The task is to find, among 10 crystals of four elements, one with a formation energy of −2.478 eV/atom to within 0.100 eV/atom. Candidates are calculated one by one with PBEsol in VASP.

Values of the volume per atom from earlier calculations are given for each candidate in the table below.

```
candidate          volume per atom (Å³)
Ba3Ti2SnO9 (Pmm2)                 13.15
Ni3Sn2BiSb (Cm)                   18.35
MgCdCo2O4 (Pm)                    12.46
LaInRh2Sb (I4mm)                  21.51
Ca2NbSnO6 (Pmm2)                  13.26
BaTaSbO6 (P312)                   15.81
HfTi2WO8 (Pmmm)                   11.17
GaTlSeS (R3m)                     22.16
BaIrPbO4 (I4mm)                   14.46
Sc2TiSbO6 (R3)                    12.13
```

The choice is guided by earlier results for crystals of four elements, in which a larger volume per atom is mostly accompanied by a higher formation energy. The first candidate is GaTlSeS, with a formation energy of −0.451 eV/atom. The result exceeds the target. The next candidate is therefore BaIrPbO4, whose volume per atom is smaller at 14.46 Å³, and it yields −1.461 eV/atom. With the result above the target, HfTi2WO8 follows, having a volume per atom of 11.17 Å³, which is smaller. Its result is −2.883 eV/atom. The straight line through the two most recent results meets the target at a volume per atom of about 12.11 Å³. Nearest of the rest is Sc2TiSbO6, at 12.13 Å³, with a result of −2.819 eV/atom. The result falls short of the target. The next candidate is therefore Ca2NbSnO6, whose volume per atom is larger at 13.26 Å³, and it yields −2.522 eV/atom. This crystal meets the target within the tolerance and is the one sought, found after five runs.